For ScP (rock salt), the lattice parameter a is to be brought to 5.049 Å, within 0.010 Å, by varying the pressure. Calculations with PBEsol in GPAW 26.7.0 supply the values. No setting other than 0, 4, 8, 12 and 16 GPa is available for a run.

Run one is made at 0 GPa and gives 5.251 Å. So far the result is too high. It is known that pressure usually shortens the lattice parameters. The search therefore moves to 8 GPa, which gives 5.135 Å. The value moved toward the target without reaching it, so the search continues to 12 GPa. There the result is 5.086 Å. A straight line through the last two runs reaches the target at about 15.0 GPa. The nearest available setting is 16 GPa, which gives 5.042 Å. This is within the tolerance, and the search ends.